The task is to find which of 10 crystals that contain copper has a maximum zone-centre phonon frequency without LO shift of 302 cm⁻¹, within 9 cm⁻¹. The maximum zone-centre phonon frequency without LO shift is calculated for one candidate at a time with r2SCAN in the unnamed code. The table below gives the mean atomic mass for each candidate.

```
candidate           mean atomic mass (u)
GaNiCu (P3m1)                       64.0
CaCu2P2 (I4/mmm)                    45.8
InCuAuSn (P3m1)                    123.5
TaAl5CuW (P4/mmm)                   70.4
AlGaCu2S4 (I-4)                     44.0
CdCu2SnSe3S (Cm)                    78.4
BaCu2O2 (I4_1/amd)                  59.3
InCu2Sb (P-6m2)                     90.9
LaCu2 (P6/mmm)                      88.7
HfAlCu2 (P4mm)                      83.1
```

Earlier results show that maximum zone-centre phonon frequencies without LO shift of crystals that contain copper mostly fall as their mean atomic masses rise. The choice of candidates follows this. The first candidate is InCu2Sb. Its maximum zone-centre phonon frequency without LO shift comes out as 227 cm⁻¹. Too low. Moving to a lower mean atomic mass, the next run is CdCu2SnSe3S (mean atomic mass 78.4 u), with a result of 310 cm⁻¹. The result matches the target, which identifies this crystal as the one sought and ends the search.